To find the biaxial strain in its plane that brings the ionisation energy of Hf2TeSeS2 (single layer) to 5.923 eV (within 0.007 eV), I ran a series of rSCAN calculations with GPAW 26.7.0. The crystal structures were relaxed beforehand with r2SCAN, not with the method used for these values. The choice is limited to 0, +0.5, +1 and +1.5 %, so any answer has to be one of those.

The run at 0 % is the starting point, and it yields 5.881 eV.
Too low on the first try, and that try was already at one end of the range. So the remaining candidates all lie on one side, and the next run uses +1 %, giving 5.972 eV.
A linear estimate from the last two runs says about +0.46 %. So the next run is at +0.5 %, the nearest available, giving 5.927 eV.
That is within the tolerance, so the search stops here.